# Screening crystals of three elements for a target band gap

Out of 8 crystals of three elements, I wanted one whose band gap came to 1.5 eV within 0.1 eV. I ran TASK calculations in GPAW, one candidate after another. I used structures that had been relaxed beforehand with PBE. I already had the mean atomic mass for all candidates:

\begin{tabular}{lrr}
\hline
candidate & structure & mean atomic mass (u) \\
\hline
Li4ClF3 & Pm-3m & 15.03 \\
ZnBeO2 & I-42d & 26.60 \\
GaAlP2 & R3m & 39.66 \\
MgAgF3 & cubic perovskite & 37.83 \\
Al3InSb4 & Pmm2 & 85.35 \\
SnSiO4 & Pmn2\_1 & 35.13 \\
Zn3CdO4 & Cm & 46.57 \\
HfSnO4 & Cmmm & 60.20 \\
\hline
\end{tabular}

I relied on a trend seen in earlier results for crystals of three elements: a higher mean atomic mass mostly came with a smaller band gap. First I calculated ZnBeO2. Its band gap was 4.0 eV. That was too high, so I took a crystal with a higher mean atomic mass next: Zn3CdO4, with a mean atomic mass of 46.57 u. It gave 1.5 eV. The result was within the tolerance, so the search among the crystals ended here after two runs.